## Search among films that contain tellurium for a target work function

This search runs through 13 films that contain tellurium one at a time, calculating the work function with PBEsol in Quantum ESPRESSO, until one gives 4.26 eV within 0.04 eV. The table lists the mean nearest-neighbour distance of every candidate, taken from earlier calculations.

```
candidate,crystal structure,film,mean nearest-neighbour distance (Å)
KMo3Te3(0001),P6_3/m,6.8 Å,2.7749
Cr2SbTe(11-20),P-6m2,8.0 Å,2.6661
SnPb4Te3S2(11-20),R-3m,6.6 Å,2.8712
HgTe(10-10),P3_221,9.1 Å,2.7696
InTe(110),rock salt,17.4 Å,3.0171
NiTe(10-10),NiAs type,3.4 Å,2.5760
MnTe(11-20),wurtzite,8.9 Å,2.6701
PdTe(10-10),NiAs type,3.6 Å,2.6991
LaTe(001),rock salt,6.4 Å,3.1871
Nb3Te4(0001),P6_3/m,7.2 Å,2.6997
Pb2TeS(11-20),R-3m,6.5 Å,2.9440
CrPtTe2(11-20),P-3m1,8.4 Å,2.6744
Zr5Te4(110),I4/m,7.6 Å,2.8861
```

Among films that contain tellurium, a larger mean nearest-neighbour distance has mostly gone with a smaller work function in earlier results. The search uses this as a guide. First, NiTe(10-10) is calculated. Result: 4.37 eV. This is too high, so the next candidate has a larger mean nearest-neighbour distance: Cr2SbTe(11-20), with 2.6661 Å. It gives 4.46 eV. The result for Cr2SbTe(11-20) runs against the expected trend. The mean nearest-neighbour distance does not fully determine the outcome. Further candidates follow. Since the value is above the target, the search moves to a larger mean nearest-neighbour distance. HgTe(10-10), at 2.7696 Å, yields 4.48 eV. With HgTe(10-10), the value moved away from the target instead of toward it. The mean nearest-neighbour distance is only a rough guide. The search proceeds. Since the value is above the target, the search moves to a larger mean nearest-neighbour distance. SnPb4Te3S2(11-20), at 2.8712 Å, yields 4.24 eV. This crystal is the one sought, and the search stops after four runs.